This search asks which biaxial strain in the (001) plane gives ScAlN2 (P-4m2) an elastic constant C11 of 286.22 GPa, to within 2.00 GPa. Each step is a PBEsol calculation in Quantum ESPRESSO 7.5. Each candidate setting must come from this list: -1, 0, +1 and +2 %.

Starting at +2 %, we get 275.44 GPa. No setting lies past the first one, and that first run gives a value that is too low. The search therefore turns to the remaining side and tries 0 %, which produces 295.42 GPa. Fitting a straight line to the last two runs, we expect the target at about +0.9 %. The run at +1 %, the nearest setting, returns 284.91 GPa. That meets the target of 286.22 GPa within the tolerance, so no further runs are needed.

For reference, the table gathers all of these runs in the order they happened.

```json
[
  {"strain (%)": 2, "C11 (GPa)": 275.44},
  {"strain (%)": 0, "C11 (GPa)": 295.42},
  {"strain (%)": 1, "C11 (GPa)": 284.91}
]
```